At which strain along [11-20] under uniaxial stress does the mean nearest-neighbour distance of Hf2TiSe6 (R-3) reach 2.5914 Å, within 0.0004 Å? Calculations with PBE+D3(BJ) in GPAW answer this. The settings available for runs are -1.2, 0, +1.2 and +2.4 %, and no others.

First run: at 0 %, the value is 2.5965 Å. So far the result is too high. Since stretching a crystal usually moves its atoms apart, the next run uses −1.2 %. The result is 2.5916 Å. The tolerance is met, so the search ends. It took two runs in total.